Target: a volume per atom of 15.413 Å³ for Pd5SiSn (R3m), within 0.090 Å³. Setting: pressure. Method: PBE in VASP. Calculations are available only at 0, 4, 8 and 12 GPa.

At 0 GPa, the result is 16.843 Å³.

So far the value is too high. The next setting is 4 GPa, chosen because pressure lowers the volume per atom. It gives 15.880 Å³.

The value moved the right way but not far enough. Going on to 12 GPa gives 15.044 Å³.

Drawing a straight line through the last two results points to about 8.5 GPa. At the nearest setting, 8 GPa, the result is 15.428 Å³.

This is within the tolerance of the target, so the search stops.